The biaxial strain in the (001) plane at which Co2Cu4PdPt (P4mm) reaches a target mean nearest-neighbour distance

We determine the biaxial strain in the (001) plane at which Co2Cu4PdPt (P4mm) has a mean nearest-neighbour distance of 2.5518 Å. The tolerance is 0.0005 Å. Calculations use PBE as implemented in VASP 6.6.1. Calculations are available only at -0.75, 0, +0.75 and +1.5 %.

At 0 %, the first calculation yields 2.5554 Å. This value is too high. One run does not show the direction, so we try +1.5 %. It gives 2.5485 Å. A straight line through the last two runs reaches the target near +0.78 %. The nearest available setting is +0.75 %. It gives 2.5521 Å. This agrees with the target within the tolerance, and the search ends.